**Searching crystals that contain sodium for a wanted mean nearest-neighbour distance**

Out of 10 crystals that contain sodium, we want the one with a mean nearest-neighbour distance of 1.75 Å, within 0.06 Å. Calculations use PET-MAD-S 1.6+D3(BJ) in UPET and treat one candidate at a time.

Below is the mean atomic mass of each candidate, known before the search starts.

| candidate | structure | mean atomic mass (u) |
|---|---|---|
| KNaTe | half-Heusler | 63.23 |
| Na2HfMoO6 | R3 | 41.64 |
| NaBiTeSe | P3m1 | 109.64 |
| NaBiF4 | R-3m | 51.33 |
| NaHF2 | R-3m | 15.50 |
| NaBr | rock salt | 51.45 |
| NaYF4 | R-3m | 31.31 |
| Ba3Na3BiP2 | P-6 | 83.54 |
| Na3LiS4 | P-3m1 | 25.52 |
| NaHS | P2_1/m | 18.69 |

Among crystals that contain sodium, a higher mean atomic mass has so far mostly gone with a larger mean nearest-neighbour distance. This guides the choice of the next candidate. For NaYF4, the first crystal we calculate, the mean nearest-neighbour distance is 2.25 Å. That is too high, so the next candidate has a lower mean atomic mass: NaHF2, with 15.50 u. It gives 1.42 Å. From the last two results, a linear estimate gives a mean atomic mass of about 21.79 u. Among the crystals not yet calculated, NaHS is closest with 18.69 u. Its result is 1.76 Å. We have found the crystal we were looking for, after three runs.